### Data on Cd4Te3Se (R3m): pressure and the resulting volume per atom

At which pressure does the volume per atom of Cd4Te3Se (R3m) come to 31.50 Å³, within 0.20 Å³? Calculations with PBEsol in SIESTA 5.4.2 are used to answer this. Calculations are available only at the following settings: 0, 2, 4 and 6 GPa.

At 4 GPa, the first run yields 30.50 Å³. Because pressure lowers the volume per atom, a value that is too low points the search towards 2 GPa, where the result is 31.54 Å³. As this falls within the tolerance, the search is complete.